# Finding a crystal with a given linear thermal expansion coefficient at 300 K among crystals of the CsCl type

This record follows a search through 12 crystals of the CsCl type for a linear thermal expansion coefficient at 300 K of 27 ×10⁻⁶/K, within 1 ×10⁻⁶/K. Each candidate is calculated in turn with PET-OMAD-S, using UPET 0.3.1.

Earlier calculations provide the Debye temperature for all candidates. They are collected here.

```
candidate	elastic Debye temperature (K)
ZrZn	278.2
CrW	387.0
MgHg	157.2
ScPt	244.0
HfRu	344.6
MgTl	133.4
ScZn	359.5
VCr	334.2
TiOs	401.7
TiMo	204.6
OsSi	437.5
AlOs	404.5
```

The choice is guided by what earlier results show for crystals of the CsCl type: where the Debye temperature is higher, the linear thermal expansion coefficient at 300 K is mostly smaller. Starting with MgTl, we obtain 29 ×10⁻⁶/K. The value is too high, which points to a higher Debye temperature. The next choice, TiMo at 204.6 K, yields 9 ×10⁻⁶/K. Drawing a straight line through the last two results, we expect the target near a Debye temperature of 140.5 K. MgHg, with 157.2 K, is the nearest remaining candidate and gives 27 ×10⁻⁶/K. The target of 27 ×10⁻⁶/K is met by MgHg, at 27 ×10⁻⁶/K, after three runs.